At what strain along [0001] under uniaxial stress does the minimum direct gap of GaCuO2 (R-3m) come to 1.36 eV, within 0.01 eV? This is settled by calculations with ABINIT using PBEsol. Calculations are available only at 0, +1.2, +2.4 and +3.6 %, so the answer has to be drawn from these settings.

The opening run is made at +2.4 % and returns 1.45 eV.

This value is too high, and since a single run cannot show which direction to take, a second run is made at +1.2 %, giving 1.54 eV.

On a linear estimate the target lies at about +3.6 %, and at +3.6 %, the nearest setting available, one obtains 1.36 eV.

Since this meets the target of 1.36 eV within the tolerance, the search ended here, having required three runs in all.